**Crystals of space group R3m: screening by elastic constant C11**

This record asks which of 10 crystals of space group R3m has an elastic constant C11 of 145 GPa, to within 4 GPa. The elastic constant C11 is calculated for one candidate at a time with PET-OMat-S in UPET. Previous calculations supply the mean nearest-neighbour distance of each candidate, shown in the table that follows.

| candidate | mean nearest-neighbour distance (Å) |
|---|---|
| In5Bi2Sb3 | 2.90 |
| AlGa4P3N2 | 2.15 |
| Ti2Cu2Ag | 2.72 |
| ZrTa2Nb2N5 | 2.21 |
| MgCd4Se5 | 2.66 |
| GeS | 2.55 |
| AlIn6Sb3As4 | 2.70 |
| MgZnIN | 2.41 |
| NbInCS | 2.39 |
| Al4In3As4P3 | 2.48 |

The choice was guided by earlier results for crystals of space group R3m: where the mean nearest-neighbour distance is larger, the elastic constant C11 is mostly lower.

A first calculation for In5Bi2Sb3 returns 56 GPa.

Too low. Moving to a smaller mean nearest-neighbour distance, the search takes MgCd4Se5, at 2.66 Å, which returns 70 GPa.

To bring the value up, a candidate with a smaller mean nearest-neighbour distance is needed. Al4In3As4P3, whose mean nearest-neighbour distance is 2.48 Å, gives 114 GPa.

On a linear estimate the target corresponds to a mean nearest-neighbour distance of about 2.35 Å. Among those left, NbInCS lies closest with 2.39 Å. Its result is 177 GPa.

Draw a straight line through the last two results. It reaches the target near a mean nearest-neighbour distance of 2.44 Å. The closest remaining candidate is MgZnIN (2.41 Å), and it gives 146 GPa.

This crystal meets the target within the tolerance, and the search finished after five runs.